This part asks at which biaxial strain in the (100) plane the in-plane stress of Ti5Mo2C3N4 (Imm2) comes to 17.53 GPa, with a tolerance of 2.00 GPa. To answer this, calculations were run with PBEsol in VASP 6.6.1. Calculations can only be carried out at the following settings: -3, -1.5, +1.5 and +3 %.

The first run, at +1.5 %, gives 8.96 GPa.

The current result is too low. From physics it is known that more stretching needs more tensile stress. Following this, the next run used +3 % and gave 16.87 GPa.

With this value inside the tolerance, the search is finished.